The target was a maximum zone-centre phonon frequency without LO shift of 514.04 cm⁻¹, within 10.00 cm⁻¹. The candidates were 9 crystals of space group P6_3/mmc. I calculated one at a time, with MACE-MPA-0 in MACE.

The mean atomic mass is already known for every candidate. Here it is:

| candidate | mean atomic mass (u) |
|---|---|
| LiCuH2 | 18 |
| Ru | 101 |
| YN | 51 |
| TaSi | 105 |
| CsAsO2 | 60 |
| TiGe | 60 |
| Nb2GaC | 67 |
| SrInSn | 107 |
| ZrMoN2 | 54 |

Among crystals of space group P6_3/mmc, a higher mean atomic mass mostly goes with a lower maximum zone-centre phonon frequency without LO shift. That guides the choice here.

The first run was for Ru. It gave a maximum zone-centre phonon frequency without LO shift of 207.37 cm⁻¹. Too low. Next was Nb2GaC, with a lower mean atomic mass of 67 u. The result was 508.67 cm⁻¹. This one fits, so I stopped here.